**Finding the pressure that gives NaN3 (C2/m) the wanted lattice parameter b**

Target for NaN3 (C2/m): a lattice parameter b of 3.466 Å, within 0.010 Å. I change the pressure and calculate each setting with PBEsol in VASP. My runs have to be done at one of 0, 1.5, 3, 4.5 and 6 GPa.

I started at 4.5 GPa and got 3.502 Å.

So far the result is too high. I know that pressure usually shortens the lattice parameters, so the next setting to try was 6 GPa. It gave 3.462 Å. Good enough: the result is within tolerance, and I made two runs in total.